### Volume per atom of ZrNbRu2Si2 (Pm) as a function of pressure, and where it meets the target

We want to know at which pressure the volume per atom of ZrNbRu2Si2 (Pm) comes to 14.543 Å³, give or take 0.020 Å³. The calculations were done with PBEsol in VASP. I should say that runs are possible at 0, 2, 4, 6 and 8 GPa and at nothing in between.

I started at 2 GPa, which gave 14.901 Å³. The value so far is too high. Since pressure lowers the volume per atom, the next setting belongs on the side that corrects this, so I tried 6 GPa, which gives 14.658 Å³. Going by a straight line through the last two points, the target should be reached near 7.9 GPa. The nearest available setting, 8 GPa, gave 14.543 Å³. That meets the target within the tolerance, so there was no need to go further. In all, the search used three runs.